Our target is a minimum direct gap of 1.778 eV for Al2GaInN4 (Pm), within 0.030 eV. We vary the biaxial strain in the (010) plane and calculate each setting with PBEsol in Quantum ESPRESSO. Here the calculation accepts only a few settings, namely -2.4, -1.2, 0, +1.2 and +2.4 %.

A first calculation at 0 % gives 1.617 eV. Too low. With only one run we lack a direction, so we calculate at -1.2 % and find 1.784 eV. This is within the tolerance, so the search stops here.